The search covers 9 crystals that contain zinc and looks for a formation energy of -1.045 eV/atom ± 0.050 eV/atom. Each candidate gets its own LDA calculation in SIESTA. For every candidate, the mean atomic mass is known in advance:

| candidate | structure | mean atomic mass (u) |
|---|---|---|
| Zn2Ga2Se5 | P-3m1 | 73.90 |
| MgZnAu6 | P4/mmm | 158.94 |
| Zn2BiBr | R3m | 104.91 |
| ZnBi2Te4 | R-3m | 141.96 |
| MgZnO2 | R3m | 30.42 |
| ZnCuO2 | P3m1 | 40.23 |
| MgZn2S3 | Cc | 41.87 |
| Li2ZnGeSe2S2 | Fmm2 | 46.74 |
| Zn3CS | Pmmm | 48.04 |

Earlier results on crystals that contain zinc guide the selection. Where the mean atomic mass is higher, the formation energy is mostly higher as well. We start with ZnCuO2. Its formation energy comes out as -1.238 eV/atom. The value is too low. Next comes Li2ZnGeSe2S2, with a higher mean atomic mass of 46.74 u, and it gives -0.849 eV/atom. The value is too high. Next comes MgZn2S3, with a lower mean atomic mass of 41.87 u, and it gives -1.042 eV/atom. That is within the tolerance, so this crystal is the one sought. The search stops here.